To find a crystal among 15 crystals that contain nitrogen with a density of 4.37 g/cm³ (within 0.30 g/cm³), I calculated candidates one at a time using CHGNet 0.3.0 in the chgnet package. For all candidates, the mean atomic mass is known beforehand:

| candidate | structure | mean atomic mass (u) |
|---|---|---|
| ZrSi5N8 | Pm | 25 |
| GaAl3N4 | P-43m | 26 |
| NaCNO | R3m | 16 |
| Sr2BrN | R-3m | 67 |
| SiC2N4 | Pn-3m | 15 |
| Al3PN2 | Cmc2_1 | 23 |
| Zr2CN | P4/mmm | 52 |
| Ga4As3N | P-43m | 65 |
| Ta3Al3N8 | P-6 | 53 |
| VPbNO2 | P4/mmm | 61 |
| WBrN | Cmmm | 93 |
| HfNb4N5 | Immm | 62 |
| ZrTiN2O | Cm | 37 |
| Nb4N3 | I4/mmm | 59 |
| ScGaN2 | R3m | 36 |

To pick the next candidate, it helps that earlier results for crystals that contain nitrogen show the density mostly rising with the mean atomic mass: a higher mean atomic mass tends to mean a higher density.

First up is ZrTiN2O, which gives 5.40 g/cm³. Too high. Moving to a lower mean atomic mass, the next candidate is GaAl3N4 at 26 u, giving 3.93 g/cm³. To bring the value up, ScGaN2 is next, as its mean atomic mass is higher (36 u). The result is 4.49 g/cm³. It falls within the tolerance, so the crystal has been found.